## CsF (rock salt): setting the lattice parameter a by pressure

The aim is to find the pressure at which the lattice parameter a of CsF (rock salt) reaches 5.74 Å, to within 0.02 Å. Calculations with r2SCAN in VASP 6.6.1 are used for this. The available settings are limited to 0, 2, 4 and 6 GPa.

The first run, at 0 GPa, gives 6.01 Å. The value so far is too high. Since pressure usually shortens the lattice parameters, the next setting is 2 GPa, which gives 5.89 Å. By a linear estimate the target lies at about 4.5 GPa. The nearest setting is 4 GPa, and it returns 5.79 Å. The direction is right, the step too small. A run further on, at 6 GPa, yields 5.71 Å. The target of 5.74 Å sits between the results for 4 GPa and 6 GPa, two neighbouring settings, and neither is close enough. 6 GPa gives the nearer value, 5.71 Å. A linear fit between the two suggests about 5.2 GPa.